For Zr3HfO8 (C2/m), a volume per atom of 13.068 Å³ is wanted, within 0.009 Å³. The strain along [010] under uniaxial stress that gives it is found from CHGNet 0.3.0 calculations in the chgnet package. Calculations can be carried out at -4.5, -3, -1.5 and 0 %, and at no other settings.

At 0 %, a first value of 13.178 Å³ is obtained. The present value is too high. The side to search is set by a known relation: stretching a crystal usually gives it more volume. Accordingly -1.5 % is used. It yields 13.123 Å³. From a linear estimate, the target is expected near -3.0 %. So -3 % is used, as the closest setting. The result is 13.066 Å³. With this, the tolerance is met after three runs. No further runs are made.

The table below lists each run from the text above. The order is that in which the runs were made.

```
strain (%)  volume per atom (Å³)
0                         13.178
-1.5                      13.123
-3                        13.066
```